To find at which pressure the band gap of AlInAs2 (R3m) comes to 0.88 eV, within 0.01 eV, we ran calculations with LDA in VASP. The available settings are limited to 0, 2, 4 and 8 GPa, and no runs are possible between or beyond them.

A first run at 0 GPa gives 0.56 eV. The starting setting sat at the edge of what is available, and the value it produced is too low. That leaves only settings on one side. Running 2 GPa next gives 0.72 eV. A linear estimate from the last two runs puts the target at about 4.0 GPa. We run the nearest available setting, 4 GPa, and get 0.86 eV. Going the same way, further than before, the run at 8 GPa gives 0.88 eV. The value falls within the tolerance of the target, which completes the search in four runs.